To find the strain along [11-20] under uniaxial stress at which InGaZnO4 (R3m) has a volume per atom of 11.56 Å³ (within 0.01 Å³), I ran PBEsol calculations in the unnamed code. The set of possible settings is fixed: -4.5, -3, -1.5 and 0 %.

Starting at 0 %, the result is 11.67 Å³.

So far the value is too high. The next setting follows from the fact that stretching a crystal usually gives it more volume, which points to −1.5 %. Its result is 11.61 Å³.

A linear estimate from the last two points puts the target near −2.7 %. The closest setting that can be run is −3 %, and it gives 11.56 Å³.

This is close enough to 11.56 Å³, and the search ends after three runs.